For Sr3HfTiO7 (I4mm), the question is what strain along [001] under uniaxial stress gives a density of 5.912 g/cm³, within 0.004 g/cm³. Runs at different settings were calculated in MACE with MACE-MPA-0. Calculations can only be carried out at the following settings: -1.5, -0.75, 0, +0.75 and +1.5 %.

The search starts at -0.75 %, where the result is 5.893 g/cm³. At this stage the value is too low. Since stretching a crystal usually lowers its density, the search moved to -1.5 %, and the calculation there gave 5.914 g/cm³. This result is close enough to the target of 5.912 g/cm³, and the search stops after two runs.